## Tuning the change in volume per atom of ZnSiN2 (R-3m) by varying the pressure

To find the pressure at which ZnSiN2 (R-3m) has a change in volume per atom of -1.898 % (within 0.100 %), I ran PET-OMat-S+D3(BJ) calculations in UPET. Only 2, 4, 6 and 8 GPa are available as settings for the runs.

The first run, at 4 GPa, gives -1.505 %.

The result lies above the target, so a second point is needed to find the direction. At 2 GPa the value is -0.764 %.

Drawing a straight line through the last two results gives roughly 5.1 GPa. The next run is at 6 GPa, the nearest available setting, and gives -2.232 %.

No available setting hits -1.898 % within the tolerance. The target falls between 4 GPa and 6 GPa, and of these 6 GPa comes closest with -2.232 %. Linear interpolation between them puts the target at roughly 5.1 GPa.